The aim is to find the strain along [001] under uniaxial stress at which the transverse strain of Y2Ga8Co (P4/mmm) reaches 0.217 %, within 0.050 %. Calculations with r2SCAN in the unnamed code are used. Results can be obtained for -2, -1, +1 and +2 %, but not for intermediate or other settings.

A first run at +1 % gives -0.207 %. The current value is too low, and a crystal that is stretched in one direction usually shrinks across it. The search therefore moves to -2 %, which yields 0.514 %. The last two runs, joined by a straight line, point to about -0.8 %. The nearest setting, -1 %, gives 0.241 %. This is within tolerance of the target, 0.217 %, and the search ends after three runs.